A volume per atom of 17.471 Å³, within 0.300 Å³, is the target for a search among 13 crystals that contain zirconium. Each candidate is calculated in turn with PBEsol in GPAW. Each candidate is listed below with its known mean atomic mass.

| candidate | structure | mean atomic mass (u) |
|---|---|---|
| ZrZn2In | P4/mmm | 84 |
| Zr3Si3N8 | Pm | 34 |
| BaZrAl2O6 | I-42m | 38 |
| ZrMoC2 | P-6m2 | 53 |
| ZrNb2WN4 | P3m1 | 65 |
| ZrAl3 | Cu3Au type | 43 |
| ZrTiTa12 | R-3 | 165 |
| ZrNi6Si4 | P-6m2 | 51 |
| ZrHfSe4 | P2_1/c | 98 |
| Zr3Cu3PdSi2 | P-62m | 70 |
| ZrO2 | Pca2_1 | 41 |
| ZrHfCN | P3m1 | 74 |
| Zr2CuAgSi4 | P-4m2 | 58 |

Among crystals that contain zirconium, a higher mean atomic mass has mostly gone with a larger volume per atom in earlier results. The choice of candidate is guided by this. A value of 11.143 Å³ is calculated for the first candidate, ZrMoC2. As the last value lies below the target, ZrHfSe4, with a higher mean atomic mass of 98 u, follows. It yields 24.397 Å³. A straight line through the last two results puts the target at a mean atomic mass of about 74 u. Of the remaining candidates, ZrHfCN comes nearest (74 u) and gives 12.074 Å³. A linear estimate from the last two results places the target at a mean atomic mass near 85 u. The closest remaining candidate is ZrZn2In, at 84 u, which yields 17.585 Å³. This is the crystal that was looked for. The search is concluded after four runs.